We seek the thickness of a film with (10-10) faces at which ZnTe (wurtzite) has an electron affinity of 2.80 eV, within 0.02 eV. The answer comes from PBE0@PBE calculations in GPAW 26.7.0. The geometries come from an earlier relaxation with PBEsol. We can compute results at 3.7, 7.4, 11.1 and 14.8 Å, and at no other setting.

The first run, at 11.1 Å, gives 2.74 eV. This lies below the target. To learn which way to go, a second run follows at 3.7 Å. It yields 2.46 eV.

The last step went the wrong way. So the next run is at 14.8 Å, on the other side. It gives 2.81 eV. The result lies within the tolerance. No further runs are needed.